Search over thickness of a film with (11-20) faces for a chosen surface energy of NbMoN2 (P-6m2)

For NbMoN2 (P-6m2), the thickness of a film with (11-20) faces is sought at which the surface energy comes to 2.45 J/m² (within 0.01 J/m²). Calculations with PBEsol in VASP were used for this. The available settings are limited to 4.3, 5.8, 7.2 and 8.7 Å.

Starting at 5.8 Å, the result is 2.54 J/m². As the result is too high and the direction is not yet clear from one point, 8.7 Å was tried as well. This gives 2.45 J/m². The target of 2.45 J/m² is thus met within tolerance, and the search stops here.